# Finding the biaxial strain in the (0001) plane that gives MgS (P3m1) a target maximum zone-centre phonon frequency without LO shift

For MgS (P3m1), which biaxial strain in the (0001) plane brings the maximum zone-centre phonon frequency without LO shift to 398 cm⁻¹, within 1 cm⁻¹? Each trial is a PBE calculation in the unnamed plane-wave code. The available settings are -1, 0, +1 and +2 %. There are no runs at any other setting.

The first run is at 0 % and gives 408 cm⁻¹.

+1 % next, since the result is too high and a single run shows no direction. It gives 403 cm⁻¹.

On a straight line through the last two results, the target sits at about +2.0 %. At +2 %, the nearest setting, we get 398 cm⁻¹.

That is close enough to 398 cm⁻¹, within the tolerance, so the search ends after three runs.